**A search over strain along [0001] under uniaxial stress for a given volume per atom in Zn7Se5S2 (R3m)**

The question is at which strain along [0001] under uniaxial stress the volume per atom of Zn7Se5S2 (R3m) reaches 22.002 Å³, to within 0.010 Å³. We answer it by calculation with Stillinger-Weber in LAMMPS. We should keep in mind that runs can only be made at the following settings: 0, +0.75, +1.5 and +2.25 %.

At +2.25 %, the starting point, the result is 22.106 Å³. The value so far is too high. Since stretching a crystal usually gives it more volume, the next setting should lie on the side this indicates, and so we take +0.75 %, which gives 21.977 Å³.

The runs at +0.75 % and +2.25 % fall on either side of the target. So +1.5 % is next, and it yields 22.041 Å³. Here the search ends without a match. The settings +0.75 % and +1.5 % are neighbours, and the target of 22.002 Å³ falls between their results, but neither result lies within the tolerance. The closer of the two is +0.75 %, at 21.977 Å³. A straight line between the two results would reach the target at about +1.04 %.